The goal is a maximum zone-centre phonon frequency without LO shift of 537.6 cm⁻¹ for NbN (WC type), within 1.0 cm⁻¹, by adjusting the biaxial strain in the (0001) plane. The runs below were done with PBE in CP2K 2026.2. The set of settings is fixed at -2.4, -1.6, -0.8 and 0 %, and runs outside that set are not possible.

The first run, at 0 %, gives 513.9 cm⁻¹.

The first run used a setting at one end of the range, and its value came out too low. That leaves only the settings on one side, so the next run uses −1.6 %. It gives 530.6 cm⁻¹.

A straight line through the last two runs reaches the target at about −2.27 %. The nearest available setting is −2.4 %, which gives 538.1 cm⁻¹.

That is within tolerance of the target, so the search stops here.